At which pressure does the lattice parameter c of CoCuAu2 (C2/m) come to 4.9283 Å, within 0.0050 Å? This was determined from PBEsol calculations in GPAW 26.7.0. Only the settings 0, 3, 6 and 12 GPa are accessible in the present set of runs.

At 12 GPa, the initial calculation yields 4.8192 Å. At this stage the result was too low. It is known that pressure usually shortens the lattice parameters, so 6 GPa was chosen next, giving 4.8692 Å. Linear estimation from the last two results places the target near -1.1 GPa, so we ran 0 GPa, which yields 4.9270 Å. This lies within the tolerance, and the search for 4.9283 Å ended after three runs.